Among 12 films with (11-20) faces, one is sought whose surface energy is 2.4 J/m² within 0.1 J/m². Calculations with r2SCAN in the unnamed plane-wave code are run on one candidate after another. Here is the mean nearest-neighbour distance of each candidate, from earlier calculations.

```
candidate,crystal structure,film,mean nearest-neighbour distance (Å)
Si3Sn2Pb3(11-20),P3m1,6.6 Å,2.667
Si3Ge3Sn2C2(11-20),R3m,3.7 Å,2.094
ScInO3(11-20),R3c,10.9 Å,2.050
BN(11-20),wurtzite,7.7 Å,1.494
ThPb(11-20),R-3m,3.5 Å,3.264
CuAuPdSn2(11-20),P3m1,6.7 Å,2.640
Co2NiSi6(11-20),P-3m1,7.5 Å,2.288
Cd2Hg2Te3Se(11-20),R3m,4.6 Å,2.700
CaZnO2(11-20),R-3m,4.8 Å,2.115
VSi2(11-20),P6_222,9.8 Å,2.455
SnPbSe2(11-20),R-3m,4.3 Å,2.765
TiSiC2(11-20),P3m1,8.0 Å,1.896
```

We can use a trend seen before in films with (11-20) faces: a larger mean nearest-neighbour distance mostly comes with a lower surface energy. It points to the next candidate.

The search opens with Co2NiSi6(11-20), whose surface energy is 1.8 J/m². Since the result is too low, we turn to ScInO3(11-20), which has a smaller mean nearest-neighbour distance (2.050 Å). It gives 1.6 J/m². With ScInO3(11-20) the result moved further from the target, so the mean nearest-neighbour distance is only a rough guide. We continue. Since the result is too low, we turn to BN(11-20), which has a smaller mean nearest-neighbour distance (1.494 Å). It gives 2.4 J/m². Found it after three runs. The search ends.